Identifying a crystal with a chosen mean nearest-neighbour distance among crystals that contain phosphorus

The mean nearest-neighbour distance is to be calculated, candidate by candidate, for 12 crystals that contain phosphorus until one matches 2.34 Å within 0.03 Å. All runs use SevenNet-l3i5 in SevenNet. Known values of mean atomic mass for the candidates are as follows.

| candidate | structure | mean atomic mass (u) |
|---|---|---|
| Zn2PCl | P-6m2 | 49.30 |
| Ga4In2Sb3As2P | Pm | 87.89 |
| In4SbAsP2 | R3m | 89.74 |
| Ga6As5P | P3m1 | 68.66 |
| Mg3P2 | P-3m1 | 26.97 |
| AlGa2In2As3P2 | Cm | 68.28 |
| TaNbP2 | Imm2 | 83.95 |
| In6SbAs2P3 | P-4m2 | 87.79 |
| TaWMo2P4 | Pmm2 | 85.07 |
| Al2PN | P3m1 | 24.74 |
| GaIn4As4P | R3m | 85.97 |
| RbInBP2HO9 | P-1 | 27.87 |

Among crystals that contain phosphorus, previous calculations indicate that those with a higher mean atomic mass tend to have a larger mean nearest-neighbour distance. The search uses this trend. For AlGa2In2As3P2, the first candidate, the mean nearest-neighbour distance comes out as 2.46 Å. Since the value lies above the target, we choose Zn2PCl, a crystal with a lower mean atomic mass (49.30 u). It returns 2.45 Å. The result exceeds the target. We turn to RbInBP2HO9, whose mean atomic mass is lower at 27.87 u, and obtain 1.58 Å. Outcome of the search: no match. The guiding rule and the data so far call for a mean atomic mass between 27.87 u and 49.30 u. No untried candidate lies in this window. Across three runs, the closest value, 2.45 Å, was obtained for Zn2PCl.